To find which of 12 crystals that contain germanium has a shear modulus of 55.45 GPa, within 1.00 GPa, we run rev-vdW-DF2 calculations in CP2K 2026.2 on one candidate at a time. The table below lists the mean nearest-neighbour distance of every candidate, taken from earlier calculations.

| candidate | structure | mean nearest-neighbour distance (Å) |
|---|---|---|
| CaGeO3 | cubic perovskite | 2.0518 |
| SiGe | zinc blende | 2.4267 |
| Ge4Se3S | Pm | 2.5637 |
| PtGe2 | Pnnm | 2.5356 |
| Sc4GeTe7 | P-3m1 | 2.9039 |
| SiGe | R-3m | 2.4168 |
| GeBiSbTe4 | R3m | 3.0629 |
| ScGeBiTe4 | R3m | 2.9811 |
| Si3Ge5Pb2 | I-4m2 | 2.5282 |
| Ge4SeS3 | R3m | 2.5756 |
| GeSe | R3m | 2.6916 |
| Ge4TeSe2S | Pm | 2.5764 |

Earlier results show a rule for crystals that contain germanium: if the mean nearest-neighbour distance is larger, the shear modulus is mostly lower. The choice follows this rule. First comes Sc4GeTe7: 19.75 GPa. The result is below the target, so we move to a smaller mean nearest-neighbour distance. The crystal Ge4Se3S, at 2.5637 Å, gives 18.54 GPa. This is a step in the wrong direction: Ge4Se3S breaks the rule of thumb. More than mean nearest-neighbour distance matters here, and we keep looking. Since the value is too low, the next candidate has a smaller mean nearest-neighbour distance: CaGeO3 with 2.0518 Å, giving 118.21 GPa. Draw a straight line through the last two results: it reaches the target at a mean nearest-neighbour distance of about 2.3741 Å. Among those left, SiGe (R-3m) with 2.4168 Å is nearest. Its result is 54.87 GPa. That is close enough to the target of 55.45 GPa, so this crystal is the answer.